This search looks for the share of In replaced by Al at which the lattice parameter c of GaInSb2 (P3m1) comes to 7.20 Å, within 0.01 Å, using PBEsol in the unnamed code. We can run calculations only at 0, 33.3, 66.7 and 100 %.

The search begins at 100 %, with a result of 7.12 Å.

Because the first run already sits at an extreme setting and its value is too low, the search can only move in one direction. The next run takes 66.7 % and yields 7.20 Å.

With the result inside the tolerance around the target of 7.20 Å, the search finishes after two runs.